### Dependence of the uniaxial stress of NaSi (C2/c) on strain along [001] under uniaxial stress

Target: a uniaxial stress of 0.30 GPa for NaSi (C2/c), to within 0.08 GPa. Variable: strain along [001] under uniaxial stress. Calculations: PET-OMat-S, UPET. Calculations are available only at -2, -1, +1 and +2 %.

An initial calculation at +2 % gives 0.45 GPa. It is known that more stretching needs more tensile stress. As the value so far is too high, the search continued with +1 %. The result was 0.07 GPa. Between the adjacent settings +1 % and +2 % the result passes the target 0.30 GPa, but neither value is within the tolerance. The nearest result belongs to +2 % and is 0.45 GPa. Interpolating linearly, the target would be reached at about +1.6 %.